## Tl (hcp): determination of the share of Tl replaced by Zn required for a specified mean nearest-neighbour distance

This memo sets out a search for the share of Tl replaced by Zn giving Tl (hcp) a mean nearest-neighbour distance of 2.9109 Å within 0.0050 Å, using PBEsol calculations in VASP. Only the settings 0, 25, 50, 75 and 100 % are available for calculation.

A first calculation at 0 % yields 3.3956 Å. Because the first setting was at the edge of the range and its value was too high, the remaining settings all lie in one direction. 50 % follows and returns 2.9086 Å. That lies within tolerance, and no further runs are needed.